## Determination of the share of Sr replaced by Ba at which Sr5CdO6 (Pmmm) attains a given volume per atom

The volume per atom of Sr5CdO6 (Pmmm) is to be brought to 16.4 Å³, with a tolerance of 0.2 Å³, by varying the share of Sr replaced by Ba. All values are obtained from PBE+D3 calculations in SIESTA. The settings at which a calculation may be performed are restricted to 0, 40, 60, 80 and 100 %.

The search is begun at 80 %, where 19.1 Å³ is found. As the result lies too high and one run gives no direction, a second calculation is carried out at 40 %. It yields 17.8 Å³.

The last step went in the right direction but not far enough, so the setting is moved further, to 0 %. This gives 16.4 Å³. Since this lies within the tolerance, no further run is needed.